### Screening of films with (11-20) faces for a given surface energy

Which of 12 films with (11-20) faces has a surface energy of 0.811 J/m², within 0.050 J/m²? Candidates are run in turn with EAM in LAMMPS. Earlier calculations give the following values of mean nearest-neighbour distance for the candidates.

```
candidate        crystal structure   film  mean nearest-neighbour distance (Å)
AuPt(11-20)                WC type  7.0 Å                                2.662
MgPb3(11-20)                 P-6m2  7.0 Å                                3.263
TaCo2Cu(11-20)                P3m1  8.0 Å                                2.451
Ag3Au(11-20)                  R-3m  5.7 Å                                2.761
AlCu2Ag2(11-20)                R3m  8.4 Å                                2.610
Ni6Pt(11-20)                  R-3m  6.4 Å                                2.473
Al3Co(11-20)                  R-3m  5.6 Å                                2.504
TaAl(11-20)                   R-3m  8.8 Å                                2.753
Cu(11-20)                      hcp  7.7 Å                                2.517
AlCoCu(11-20)                 P3m1  6.7 Å                                2.521
Al2Cu(11-20)             CdI2 type  7.1 Å                                2.533
AlNi(11-20)                   R-3m  8.2 Å                                2.468
```

The choice of candidates follows a trend seen earlier for films with (11-20) faces. Where the mean nearest-neighbour distance is larger, the surface energy is mostly lower.

Starting with AlNi(11-20), the calculated surface energy is 1.720 J/m². The value exceeds the target. Next is TaAl(11-20), which has a larger mean nearest-neighbour distance (2.753 Å). Result: 1.608 J/m². Too high. Moving to a larger mean nearest-neighbour distance, MgPb3(11-20) (3.263 Å) is calculated and yields 0.432 J/m². Below target. The next candidate, Ag3Au(11-20), has a smaller mean nearest-neighbour distance of 2.761 Å and returns 1.091 J/m². Search stopped. Judging by the results and the rule that guided the search, the mean nearest-neighbour distance of the wanted crystal should lie between 2.761 Å and 3.263 Å. None of the candidates left untried has a mean nearest-neighbour distance in that range. The closest result came from Ag3Au(11-20), at 1.091 J/m². In total, four runs were made.